We look for the biaxial strain in the (010) plane at which Si6Ge3Sn2C (P1) has a mean nearest-neighbour distance of 2.2465 Å. A result within 0.0010 Å of this counts as a match. All runs use PET-MAD-S 1.6 in UPET. The settings available to us are limited to 0, +1, +2 and +3 %, so the search has to stay within these values.

Our first calculation is at 0 %, and the result is 2.2266 Å.
At this point the result is too low. Here a basic fact helps us: stretching a crystal usually moves its atoms apart. Following it, we choose +1 % for the next run and obtain 2.2364 Å.
The last two runs define a straight line, and that line reaches the target near +2.0 %. The closest setting on offer is +2 %. It gives 2.2462 Å.
This is within the tolerance, so we stop. In total the search needed three runs.